For 13 films that contain silicon, the question is which one has a band gap of 2.5 eV, give or take 0.2 eV. The band gap of each candidate is calculated in turn with HSE06 in the unnamed code. Each candidate's mean nearest-neighbour distance comes from earlier calculations and is shown in the following table.

```
candidate       crystal structure    film  mean nearest-neighbour distance (Å)
SiO2(100)                  rutile   8.4 Å                                 1.72
SrCu2SiS4(100)              I-42m   6.1 Å                                 2.29
MgSiO3(110)                  Cmcm   5.2 Å                                 1.75
CdSiP2(110)                 I-42d  14.0 Å                                 2.31
ZnSiO3(11-20)                 R-3   9.5 Å                                 1.76
CdAg2SiS4(100)              I-42m  11.0 Å                                 2.25
Ag2SiTe3(010)              Cmc2_1   7.6 Å                                 2.56
Cu2SiS3(110)               Cmc2_1   5.4 Å                                 2.14
AlSiP3(001)                  Pnma   6.1 Å                                 2.26
Sr3SiO(100)                  Pnma  14.1 Å                                 2.64
Cd2SiSnP4(100)                I-4  14.4 Å                                 2.36
CdSiN2(010)                Pna2_1  13.3 Å                                 1.84
Ag2SiSe3(100)              Cmc2_1  12.0 Å                                 2.37
```

Among films that contain silicon, a larger mean nearest-neighbour distance has mostly gone with a smaller band gap in earlier results, and the search uses this as a guide.

For CdAg2SiS4(100), the first candidate, the result is 2.0 eV. That is too low, so a crystal with a smaller mean nearest-neighbour distance comes next: Cu2SiS3(110), with 2.14 Å. It gives 2.1 eV. The result falls short of the target. Moving to a smaller mean nearest-neighbour distance, the next candidate is ZnSiO3(11-20) (1.76 Å), which gives 4.8 eV. The result exceeds the target. Moving to a larger mean nearest-neighbour distance, the next candidate is CdSiN2(010) (1.84 Å), which gives 2.6 eV. That makes it the crystal sought, and the search stops after four runs.